The question is at which biaxial strain in the (001) plane the mean nearest-neighbour distance of Al2Ga3InN6 (Cm) reaches 1.918 Å, within 0.001 Å. Calculations with PET-OMAD-S in UPET answer it. No runs can be made at settings other than -1, 0, +1 and +2 %.

The search starts at +1 %. The result is 1.936 Å. Status: the value is too high. Known relation: stretching a crystal usually moves its atoms apart. Next setting: -1 %. Result: 1.919 Å. The condition is fulfilled. No further runs are needed.